**Finding the pressure at which LiYS2O8 (Amm2) reaches a wanted minimum direct gap**

At which pressure does the minimum direct gap of LiYS2O8 (Amm2) reach 5.52 eV, within 0.02 eV? We answer this with LDA calculations in Quantum ESPRESSO. Runs can be performed at 0, 5, 10 and 15 GPa, but not at any intermediate setting.

Starting at 0 GPa, we obtain 5.18 eV. Our first choice was an extreme setting, and its result was too low. All remaining candidates therefore lie on one side, and 10 GPa comes next, with a result of 5.51 eV. That result meets the target of 5.52 eV within the tolerance, and we stop after two runs.